**Finding the right maximum zone-centre phonon frequency without LO shift among crystals of space group R3m that contain arsenic**

The task is to find, among 13 crystals of space group R3m that contain arsenic, one with a maximum zone-centre phonon frequency without LO shift of 672 cm⁻¹, give or take 10 cm⁻¹. Candidates are calculated one by one with PET-OMat-S in UPET 0.3.1. Previous calculations supply the volume per atom of all the candidates, gathered in the table below.

```
candidate	volume per atom (Å³)
Al3Ga2Sb2As3	26.3
Al2SbAs	26.8
Al4SbAs2P	24.4
Al3In2As3P2	24.6
In2SbAs	33.1
Ga2SbAs	26.9
B5Sb3As2	16.6
Al2Ga2InAs5	24.8
Al2Ga2SbAs3	25.2
In5Sb3As2	33.7
GaIn4As3P2	27.2
In4As2PN	25.2
In5As2P3	27.7
```

For crystals of space group R3m that contain arsenic, past results indicate that the volume per atom and the maximum zone-centre phonon frequency without LO shift tend to move in opposite directions. A larger volume per atom therefore points to a lower maximum zone-centre phonon frequency without LO shift, which informs the next choice.

1. First up is GaIn4As3P2: its maximum zone-centre phonon frequency without LO shift comes out at 310 cm⁻¹.
2. The result falls short, pointing to a crystal with a smaller volume per atom. We take B5Sb3As2, at 16.6 Å³, and obtain 669 cm⁻¹.

With that result, the search has found its crystal, after two runs.